# Determination of the pressure that yields a prescribed lattice parameter a in Sn4TeSeS2 (Pm)

A sequence of runs with PBEsol in the unnamed plane-wave code is carried out to identify the pressure at which the lattice parameter a of Sn4TeSeS2 (Pm) equals 4.5249 Å within 0.0100 Å. The settings considered here are restricted to 0, 1.5, 3 and 6 GPa.

Starting at 3 GPa, the calculation gives 4.3472 Å. It is known that pressure usually shortens the lattice parameters. With the current value too low, the calculation was therefore repeated at 1.5 GPa, which yielded 4.4211 Å. A linear estimate from the last two runs places the target near -0.6 GPa. The closest setting available is 0 GPa, and it yields 4.5182 Å. The target is thus reached within the tolerance, and the search was completed after three runs.